## Controlling the ionisation energy of BN (zinc blende) through the thickness of a film with (110) faces

A search was made for the thickness of a film with (110) faces at which the ionisation energy of BN (zinc blende) equals 6.962 eV to within 0.008 eV, using LDA as implemented in CP2K 2026.2. Before the calculations, the structures were relaxed with PBE. Calculations are available only at 5.1, 6.4, 7.7 and 9 Å, so the search is confined to these settings.

The first calculation, at 9 Å, gives 6.999 eV. With the first run placed at one end of the range of settings and its result too high, the remaining candidates all lay on one side, and the following run, at 7.7 Å, gave 6.958 eV. This is close enough to the target of 6.962 eV, and the search ended after two runs.